This memo reports a search for the biaxial strain in the (110) plane at which ScAl3 (Cu3Au type) has a density of 3.059 g/cm³, to within 0.010 g/cm³. All runs use r2SCAN in the unnamed code. Runs are available only at -4.5, -3, -1.5 and 0 %.

A first calculation at -4.5 % returns 3.277 g/cm³.

The value so far is too high. Since stretching a crystal usually lowers its density, the next run moves to -3 %, which gives 3.210 g/cm³.

The next setting comes from a straight line through the last two runs, which hits the target at roughly +0.4 %. Nearest available is 0 %, with 3.064 g/cm³.

That is within tolerance of the target, so the search stops here.